Question: which of 13 point defects in crystals that contain oxygen has a change in volume per atom of 2.44 %, within 0.30 %? Method: PBE+D3 in SIESTA 5.4.2, one candidate per run.

The distances to the site's neighbours of the candidates come from earlier calculations. They are as follows.

\begin{tabular}{lrrr}
\hline
candidate & crystal structure & defect & mean distance to neighbours (Å) \\
\hline
BaSn2PbO6 & Amm2 & 8.33\% F & 2.31 \\
GeSnO4 & Cmmm & Bi-doped, cell of 24 atoms & 2.21 \\
SrCu2O2 & I4\_1/amd & 25\% N & 1.83 \\
MgZn5O6 & P3m1 & 16.7\% N & 2.04 \\
MgZn4O5 & I-4m2 & 20\% Cl & 2.57 \\
MgZn3O4 & I-42m & In-doped, cell of 32 atoms & 2.14 \\
CdO & rock salt & F-doped, cell of 32 atoms & 2.47 \\
SnSiO4 & Cmmm & Bi-doped, cell of 24 atoms & 2.20 \\
MgZnO2 & Cm & 11.1\% La, −2\% biaxial strain in the (10-10) plane & 2.27 \\
GeO2 & P3\_221 & 16.7\% Al & 1.78 \\
ZnO & wurtzite & 12.5\% Al & 1.83 \\
Zn2CdO3 & P3m1 & In-doped, cell of 36 atoms & 2.10 \\
Mg2Zn3O5 & R3m & 6.67\% N & 1.97 \\
\hline
\end{tabular}

For point defects in crystals that contain oxygen, the distance to the site's neighbours and the change in volume per atom mostly rise together. Earlier results show this. The choice of the next candidate follows it.

The first candidate is In-doped Zn2CdO3. Its change in volume per atom comes out at 0.14 %. Below the target. The search turns to Bi-doped GeSnO4, whose distance to the site's neighbours is 2.21 Å, a larger value. Its result is 7.05 %. Linear estimate from the last two results: distance to the site's neighbours of about 2.14 Å. Nearest remaining candidate: In-doped MgZn3O4, at 2.14 Å. Result: 3.16 %. Search closed without a match after three runs. The results so far and the search rule put the wanted distance to the site's neighbours between 2.10 Å and 2.14 Å. No untried candidate has a distance to the site's neighbours in that interval. The closest result was that of In-doped MgZn3O4, at 3.16 %.